The task is to find the biaxial strain in the (001) plane at which Sn (I4_1/amd) has a strain normal to the plane of 1.383 %, within 0.200 %. For this, calculations are made with TPSS in VASP 6.6.1. For this question, the settings at which runs can be carried out are -3, -1.5, +1.5 and +3 %, and no others.

A value of 1.847 % is found in the first run, which is made at -3 %.

A value that is too high has been obtained. As a crystal that is stretched in a plane usually gets thinner across it, the next run is made at -1.5 %. This run yields 0.881 %. The target of 1.383 % lies between the results for the neighbouring settings -3 % and -1.5 %, but neither result is within the tolerance. No setting meets the target. The closest is -3 %, with 1.847 %. A straight line between the two results reaches the target at about -2.3 %.